## Looking through crystals that contain tantalum for a given volume per atom

Which of these 13 crystals that contain tantalum has a volume per atom of 12.545 Å³, within 0.500 Å³? I answered this with r2SCAN+rVV10 calculations in the unnamed code, one candidate after another.

Below are the candidates with their known mean atomic mass.

<table>
<tr><th>candidate</th><th>structure</th><th>mean atomic mass (u)</th></tr>
<tr><td>Li2TaNbO6</td><td>C2/m</td><td>38.37</td></tr>
<tr><td>Ti3TaMn4</td><td>C2/m</td><td>68.04</td></tr>
<tr><td>TaP</td><td>I4_1md</td><td>105.96</td></tr>
<tr><td>TiTaC2</td><td>P4/mmm</td><td>63.21</td></tr>
<tr><td>TaSnSe4</td><td>P-3m1</td><td>102.59</td></tr>
<tr><td>SrTa2O6</td><td>P-31m</td><td>60.61</td></tr>
<tr><td>Sr3Ta2NbO9</td><td>P-3m1</td><td>57.44</td></tr>
<tr><td>Li2TaNbO6</td><td>C2</td><td>38.37</td></tr>
<tr><td>TaPt2S6</td><td>C2/m</td><td>84.83</td></tr>
<tr><td>TaSbC2</td><td>R3m</td><td>81.68</td></tr>
<tr><td>Ta2O5</td><td>Pmmn</td><td>63.13</td></tr>
<tr><td>TaB2</td><td>P6_3/mmc</td><td>67.52</td></tr>
<tr><td>Ta2Re2Te7Se</td><td>P3m1</td><td>142.21</td></tr>
</table>

In earlier results for crystals that contain tantalum, the mean atomic mass and the volume per atom mostly rise together, with a higher mean atomic mass usually meaning a larger volume per atom. This guides my choice.

I start with Ta2Re2Te7Se, which gives 25.896 Å³. To bring the value down I go to a lower mean atomic mass: TaB2 at 67.52 u gives 9.694 Å³. Drawing a straight line through the two most recent results, the target corresponds to a mean atomic mass of roughly 80.66 u. Of the candidates left, TaSbC2 (81.68 u) is nearest, and its result is 18.749 Å³. The last two results define a straight line that reaches the target at a mean atomic mass of about 71.98 u. Of the candidates not yet calculated, Ti3TaMn4 (68.04 u) is closest, and its result is 13.185 Å³. After four runs, I have not found a suitable crystal. The results and the search rule place the wanted mean atomic mass between 67.52 u and 68.04 u, and no remaining candidate lies there. Ti3TaMn4 came closest, with 13.185 Å³.